We search 13 crystals that contain tantalum for one with a Debye temperature of 592.66 K. A deviation of up to 10.00 K is accepted. Each candidate is calculated in turn with PBEsol in the unnamed plane-wave code. We already have the volume per atom of each candidate from earlier calculations. The values are as follows.

| candidate | volume per atom (Å³) |
|---|---|
| ZrTaSi2 (P4/mmm) | 17.66 |
| Ta3NbSi2 (Fmm2) | 15.86 |
| Ta3WC4 (Pm-3m) | 10.76 |
| Ta2WMoC4 (Amm2) | 10.75 |
| TaWN (P3m1) | 12.64 |
| LiTaSe3 (R3c) | 21.32 |
| Ta3Al2W3 (R32) | 16.07 |
| TaMoC2 (P-6) | 11.30 |
| Ta2Co (I4/mcm) | 15.06 |
| TaWMo2P4 (Pmm2) | 14.49 |
| TiTaGe2 (P4mm) | 16.15 |
| TiTaCN (P4/mmm) | 10.17 |
| TaMoN2 (Imm2) | 10.27 |

We use a rule from earlier results for crystals that contain tantalum. In these crystals, the Debye temperature mostly falls as the volume per atom rises. So a larger volume per atom points to a lower Debye temperature.

The search begins with TaWN, which gives 361.66 K.

Since the result is too low, the next candidate has a smaller volume per atom. It is TiTaCN, whose volume per atom is 10.17 Å³. The calculation gives 676.58 K.

A linear estimate from the last two results points to a volume per atom of about 10.83 Å³. The closest remaining candidate is Ta3WC4, with 10.76 Å³. Its result is 597.93 K.

The value meets the target of 592.66 K. The search ends with this crystal.